**The biaxial strain in the (001) plane required for a target density of states near the Fermi level of GaCo (CsCl type)**

Calculations with PBEsol in VASP are used to find the biaxial strain in the (001) plane that brings the density of states near the Fermi level of GaCo (CsCl type) to 0.506 states/eV per atom, within 0.009 states/eV per atom. Calculations are available only at the following settings: -4.5, -3, -1.5 and 0 %.

Starting at 0 %, the value comes out as 0.706 states/eV per atom. Because the first setting lay at the limit of the range and the value came out too high, only one side is left to search. The run at -3 % gives 0.509 states/eV per atom. The value falls inside the tolerance around the target, 0.506 states/eV per atom, and the search ends.